Which strain along [100] under uniaxial stress brings the minimum direct gap of WMoO6 (Cmm2) to a set value?

We look for the strain along [100] under uniaxial stress that brings the minimum direct gap of WMoO6 (Cmm2) to 1.403 eV, with a tolerance of 0.020 eV. Each run uses PBE in VASP. You can run the calculation only at -1, 0, +1 and +2 %.

Run one uses 0 % and returns 1.161 eV. Too low, and with only one point you cannot tell the direction. The next run, at +2 %, gives 1.417 eV. The value is within the tolerance, and the search ends after two runs. Exactly 1.403 eV corresponds to about +1.89 %, interpolated between the runs.